Adjusting the strain along [11-20] under uniaxial stress to set the volume per atom of Mn2CoAgSb2 (R3m)

Calculations with PBE in VASP were made to find at which strain along [11-20] under uniaxial stress the volume per atom of Mn2CoAgSb2 (R3m) would come to 19.02 Å³, with a tolerance of 0.01 Å³. No settings other than -3, -2, -1 and 0 % could be used for the runs.

Starting at 0 %, the calculation gave 19.14 Å³.
The current result was too high. As stretching a crystal usually gives it more volume, the setting was moved to −1 %, where the value came out at 19.10 Å³.
A straight line through the last two runs reached the target at about −3.0 %. The nearest available setting was −3 %, which gave 19.02 Å³.
This result met the target of 19.02 Å³ within the tolerance, which ended the search after three runs.